The question was at which strain along [001] under uniaxial stress the transverse strain of LaRu4P12 (Im-3) would be 0.177 %, with a tolerance of 0.020 %. It was answered by runs with PET-MAD-S 1.6 in UPET 0.3.1. The available settings were limited to -1, -0.5, +0.5 and +1 %, and no runs were made at other values.

The search began at +0.5 %, where the calculation gave -0.074 %.
The result up to this point was too low. Because a crystal that is stretched in one direction usually shrinks across it, the setting was changed to -1 %. This gave 0.177 %.
The target of 0.177 % was thereby met within the tolerance, and the search ended after two runs.